At which share of Na replaced by Li does the formation energy of NaH2N (Fddd) reach -0.552 eV/atom, within 0.010 eV/atom? This is determined by calculations with PET-OMAD-S in UPET. No settings other than 0, 25, 50, 75 and 100 % were considered in the calculations.

The search is started at 100 %, where -0.572 eV/atom is obtained. The extreme setting used first gave too low a value. Consequently, only the settings on one side were left to be tried, and the run with 75 % followed, yielding -0.519 eV/atom. Between the neighbouring settings 75 % and 100 % the result passes through the target -0.552 eV/atom, but neither setting gives a value within the tolerance. A straight line through the two results meets the target at about 91 %. The closer setting is 100 %, with -0.572 eV/atom.